# Tuning the minimum direct gap of SnSiO4 (Pc) through the biaxial strain in the (001) plane

This search seeks the biaxial strain in the (001) plane for which the minimum direct gap of SnSiO4 (Pc) equals 3.24 eV within 0.02 eV. All runs are r2SCAN calculations in GPAW 26.7.0. Only the settings -2, -1, 0, +1 and +2 % are available for calculation.

The search starts at 0 %, which gives 3.36 eV.
Too high a value results. A second run at +1 % is made to find the direction and gives 3.29 eV.
A linear estimate gives about +1.7 %. The nearest setting that can be used is +2 %. It gives 3.21 eV.
The search ends without a setting that meets the tolerance. The two neighbouring settings +1 % and +2 % bracket the target of 3.24 eV. Their results both lie outside the tolerance. The closest result is 3.21 eV, obtained with +2 %. Interpolating linearly between them gives about +1.6 %.